### Finding the biaxial strain in the (10-10) plane that gives TaCo6W (P-6m2) a target density

For TaCo6W (P-6m2), we look for the biaxial strain in the (10-10) plane giving a density of 12.829 g/cm³, accepting results within 0.030 g/cm³. The calculations use MACE-MPA-0 in MACE. The workflow supports runs at the following settings only: -2, -1, 0, +1 and +2 %.

At 0 %, the initial run yields 12.510 g/cm³.

Because stretching a crystal usually lowers its density and the current value is too low, the workflow selects −1 % as the next setting. It returns 12.662 g/cm³.

The last two runs, joined by a straight line, point to about −2.1 %. Running at the nearest available setting, −2 %, gives 12.811 g/cm³.

The result is close enough to 12.829 g/cm³, and the search stops here after three runs.